The task is set for SiO2 (P4_12_12). At which biaxial strain in the (001) plane does its volume per atom come to 14.38 Å³, within 0.05 Å³? Calculations with PBEsol in VASP 6.6.1 are used to answer this. Runs are possible only at -1.5, -0.75, 0, +0.75 and +1.5 %.

The first run is made at 0 %. It gives 14.93 Å³.
-0.75 % is chosen next. The reason is that the current value is too high and stretching a crystal usually gives it more volume. The run at -0.75 % gives 14.67 Å³.
From a linear estimate, the target is expected near -1.59 %. So -1.5 % is used, as the closest setting. The result is 14.41 Å³.
This is within the tolerance, and the search ends.